For GaInP2 (P3m1), a band gap of 0.461 eV is wanted, within 0.005 eV. The strain along [1-100] under uniaxial stress that gives it is found from PBEsol calculations in GPAW. The crystal structures were relaxed beforehand with PBE. This is a different method. Only the settings -3, -2, -1 and 0 % are available for runs.

At 0 %, a first value of 0.522 eV is obtained. Too high a value was returned by the first run. That run had been made at an extreme setting. For this reason the remaining candidates all lie on one side, and −2 % is taken next. The result is 0.464 eV. The result is close enough to 0.461 eV, and the search is complete.